### Finding the biaxial strain in the (111) plane that gives AlRu (CsCl type) the wanted density

Which biaxial strain in the (111) plane gives AlRu (CsCl type) a density of 7.997 g/cm³, within 0.020 g/cm³? Calculations with PBEsol in Quantum ESPRESSO settle this. Only -1.5, -0.75, 0, +0.75 and +1.5 % are available as settings for the runs.

We start at 0 % and get 8.074 g/cm³. With the value too high, we turn to +0.75 %, because stretching a crystal usually lowers its density. This run gives 7.992 g/cm³.

This lies within the tolerance, so the search stops here after two runs. An interpolation between the runs gives about +0.704 % for exactly 7.997 g/cm³.